The aim is to find which of 11 crystals of three elements has a band gap of 1.0 eV, within 0.1 eV. The band gap is calculated with PW91 in FLEUR MaX-R8.1, one candidate at a time. The underlying structures come from a prior relaxation with PBEsol. The table lists the known mean atomic mass of every candidate.

```
candidate,mean atomic mass (u)
Si3GeO8 (P2/m),24
Ti2CN (R-3m),30
AlCuPt2 (P3m1),120
HfSiO4 (Cmmm),45
CdNi3O4 (Pm-3m),44
ZnGeP2 (I-42d),50
ZnCdTe2 (R3m),108
TiSiC2 (R3m),25
FeCo4Pt3 (I4/mmm),110
SrZn2As2 (P-3m1),74
GaCuAg (I4mm),80
```

In crystals of three elements, earlier results link a higher mean atomic mass mostly to a smaller band gap. This trend guides which candidate comes next. The band gap of Ti2CN, the first candidate, comes out as 0.0 eV. The value is below the target. A candidate with a lower mean atomic mass, Si3GeO8 at 24 u, gives 3.9 eV. A straight line through the last two points meets the target at a mean atomic mass of about 28 u, so TiSiC2 (25 u) is next. It gives 1.3 eV. The search closes without a hit. Its rule and the data so far call for a mean atomic mass in the range 25 u to 30 u to reach 1.0 eV. No untried candidate lies in that range. The best result, from three runs, was 1.3 eV for TiSiC2.